# Screening of crystals that contain thallium by density of states near the Fermi level

The task is to identify which of 11 crystals that contain thallium reaches a density of states near the Fermi level of 2.3 states/eV per atom within 0.1 states/eV per atom. Calculations with r2SCAN+rVV10 in VASP treat one candidate at a time.

The following table reports the mean nearest-neighbour distance of each candidate from earlier calculations.

| candidate | structure | mean nearest-neighbour distance (Å) |
|---|---|---|
| TlAuO2 | R-3m | 2.37 |
| YTl | CsCl type | 3.26 |
| Sc2TlBi3 | P-6m2 | 3.03 |
| TlAuH4 | Cmmm | 1.86 |
| TlMo2BiO6 | Pmm2 | 2.10 |
| TlGeTe3 | P-31m | 2.66 |
| ErTl3 | Cu3Au type | 3.33 |
| Li2AlTl | Heusler | 2.84 |
| TlSb2P3 | P-6m2 | 2.55 |
| HfTlIrRu | F-43m | 2.80 |
| TlAgSe2 | I-4m2 | 2.73 |

Among crystals that contain thallium, a larger mean nearest-neighbour distance mostly goes with a higher density of states near the Fermi level, according to earlier results. The search makes use of this. The search starts with TlAuO2, whose density of states near the Fermi level comes out as 0.3 states/eV per atom. The result lies below the target. The search therefore moves to ErTl3, whose mean nearest-neighbour distance is larger at 3.33 Å, and obtains 2.3 states/eV per atom. The crystal therefore meets the requirement, and no further candidate is examined.